Using r2SCAN in the unnamed plane-wave code, we calculate the shear modulus of 12 crystals of space group P-43m one by one until we find a value within 3.0 GPa of 59.3 GPa.

From earlier calculations, the mean nearest-neighbour distance of each candidate is already known:

| candidate | mean nearest-neighbour distance (Å) |
|---|---|
| GaIn3As4 | 2.544 |
| Na3CuI4 | 2.800 |
| ZrTi3Ni4Ge4 | 2.444 |
| Ga4PN3 | 2.034 |
| In4PN3 | 2.239 |
| Al4PN3 | 1.992 |
| La4Pt4BiSb3 | 2.955 |
| La4Pt4Bi3Sb | 2.971 |
| Si5Ge3 | 2.378 |
| Ge5C3 | 2.084 |
| Al4SbAs3 | 2.499 |
| B4PN3 | 1.665 |

We rely on a trend seen earlier for crystals of space group P-43m: where the mean nearest-neighbour distance is larger, the shear modulus is mostly lower. This helps decide which candidate comes next.

We start with ZrTi3Ni4Ge4. It gives 91.8 GPa. Since the value is too high, the next choice is GaIn3As4, whose mean nearest-neighbour distance of 2.544 Å is larger. It yields 32.1 GPa. According to a straight line through the two most recent results, the target corresponds to a mean nearest-neighbour distance of about 2.498 Å. The candidate closest to this value is Al4SbAs3, with 2.499 Å, and it produces 41.1 GPa. Result of the search: no match. The values computed so far, read against the search rule, place the required mean nearest-neighbour distance between 2.444 Å and 2.499 Å. None of the candidates we have not yet tried lies in that range. The value for Al4SbAs3, 41.1 GPa, was the closest.